### Which of the crystals of space group R-3 that contain oxygen reaches the wanted longitudinal speed of sound?

Which of 12 crystals of space group R-3 that contain oxygen has a longitudinal speed of sound of 5.9 km/s, within 0.2 km/s? We calculate the longitudinal speed of sound one candidate at a time with SevenNet-l3i5 in SevenNet. Earlier calculations give the volume per atom for every candidate, as the following table shows.

```
candidate	volume per atom (Å³)
Na2Pb6BiSbO12	16.235
Ca2LaRuO6	14.408
SnPbBi2O6	16.946
Ti2MnCdO6	11.739
La2LuAlO6	12.917
ZnIn2GeO6	11.639
La2HfPbO6	16.691
La2ZrPbO6	16.969
Na2TaNbO6	12.311
ScAlO3	10.296
La2TiPbO6	15.456
Li8GeO6	8.381
```

Among crystals of space group R-3 that contain oxygen, a larger volume per atom mostly goes with a lower longitudinal speed of sound, according to earlier results. This guides which candidate we try.

For Ti2MnCdO6, the first candidate, we get 6.5 km/s. We need a lower result, so we take La2LuAlO6, with a larger volume per atom of 12.917 Å³. The calculation gives 5.7 km/s. This is the crystal we look for, and no further candidates are needed.